# Determination of the biaxial strain in the (100) plane at which TaNbCN (P4/mmm) attains a specified volume per atom

The question considered is which biaxial strain in the (100) plane brings the volume per atom of TaNbCN (P4/mmm) to 10.7 Å³, with a tolerance of 0.1 Å³. It is answered by PET-MAD-S 1.6 calculations in UPET 0.3.1. The search is restricted to the computed settings, namely -2.4, -1.2, 0, +1.2 and +2.4 %.

The search begins at 0 %, where the result is 11.0 Å³. As stretching a crystal usually gives it more volume, and the value obtained so far was too high, the search continued with -2.4 %. The result was 10.7 Å³. This is within the tolerance, and the search ends here.